At which biaxial strain in the (010) plane the volume per atom of VWO4 (Pmn2_1) comes to 10.770 Å³, within 0.020 Å³, is settled here by calculations with PBE in SIESTA. Within this work, runs are possible at -1.5, 0, +1.5 and +3 % and at no other settings.

The first run, at +1.5 %, gives 10.923 Å³. It is known that stretching a crystal usually gives it more volume. With the present value too high, the next run therefore uses -1.5 %, which yields 10.636 Å³.

Drawing a straight line through the last two results puts the target at about -0.1 %, so the next run is at 0 %, the nearest setting available. It gives 10.783 Å³. Since this result is close enough to the target of 10.770 Å³, the search ends.